## Which of the crystals that contain cobalt has the wanted formation energy

The question is which of 12 crystals that contain cobalt has a formation energy of −2.09 eV/atom, within 0.08 eV/atom. The formation energy is calculated with r2SCAN in VASP, one candidate at a time. Below is the mean nearest-neighbour distance of each candidate, taken from earlier calculations.

```
candidate    structure  mean nearest-neighbour distance (Å)
TiAl2Co            R3m                                2.541
Co3PdSi3Ge          R3                                2.340
Co3Ru2Si10      I4/mmm                                2.313
K2CoF6           Fm-3m                                2.076
Al4CoNiPt2        Cmmm                                2.523
Al2Co             Cmmm                                2.469
TlCoF3          P4/mmm                                2.220
TaNb2CoRu8          Cm                                2.697
TiCo6Si2Ge4      P-6m2                                2.379
GaCo         CsCl type                                2.462
Co3NiRuSi10         Cm                                2.304
CoNiAsP           Pmm2                                2.324
```

Earlier results for crystals that contain cobalt show that those with a larger mean nearest-neighbour distance mostly have a higher formation energy. I used this to choose the candidates.

I started with Al4CoNiPt2. Its formation energy comes out as −0.80 eV/atom. Since the value is too high, the next choice is TlCoF3, whose mean nearest-neighbour distance is smaller at 2.220 Å. The result is −2.07 eV/atom. This is the crystal in question. The search is finished after two runs.